Searching point defects in crystals that contain gallium for a given change in volume per atom

This entry searches 11 point defects in crystals that contain gallium for a change in volume per atom of 9.1 % within 0.1 %, calculating one candidate at a time by GFN1-xTB in tblite 0.8.0.

I list the distance to the site's neighbours of each candidate as found in earlier calculations.

| candidate | crystal structure | defect | mean distance to neighbours (Å) |
|---|---|---|---|
| Al2GaAs2P | Cm | 16.7% Te | 2.6473 |
| Ga2In3P5 | I-4m2 | 20% Te | 2.7959 |
| Ga3In2P5 | Imm2 | As-doped, cell of 30 atoms | 2.4792 |
| Al2GaIn3P6 | P3m1 | 16.7% Sn | 2.8168 |
| Al4Ga2As3P3 | P3m1 | Zn-doped, cell of 48 atoms | 2.5068 |
| AlGa4As5 | R3m | Ge-doped, cell of 30 atoms | 2.5846 |
| Al2GaBP4 | Pm | As-doped, cell of 32 atoms | 2.0820 |
| Al3Ga4As7 | Cm | Te-doped, cell of 28 atoms | 2.6584 |
| Ga4As3P | Cm | 6.25% Si | 2.3748 |
| Al2Ga4As3P3 | Pm | Se-doped, cell of 24 atoms | 2.5445 |
| Ga5InBAs7 | R3m | Sn-doped, cell of 56 atoms | 2.5576 |

In earlier results for point defects in crystals that contain gallium, crystals with a larger distance to the site's neighbours mostly had a larger change in volume per atom. I rely on this when picking the next candidate.

As-doped Al2GaBP4 comes first and gives 0.1 %. Since the result lies below the target, I choose a candidate with a larger distance to the site's neighbours. It is Ga2In3P5 with 20% Te (2.7959 Å), and the result is 9.0 %. The search is complete after two runs, since this is the crystal sought.